This search determines the pressure that brings the elastic constant C12 of ZrSiO4 (I4_1/amd) to 86.4 GPa, within 3.0 GPa. Calculations use PBEsol and are performed in VASP. Runs are available only at the following settings: 0, 5, 10 and 20 GPa.

Starting at 0 GPa, the result is 68.1 GPa.

The initial run, at the outermost available setting, gave a value that is too low. One side of the range is left. 5 GPa is tried next and yields 84.6 GPa. This meets the target within the tolerance, which concludes the search.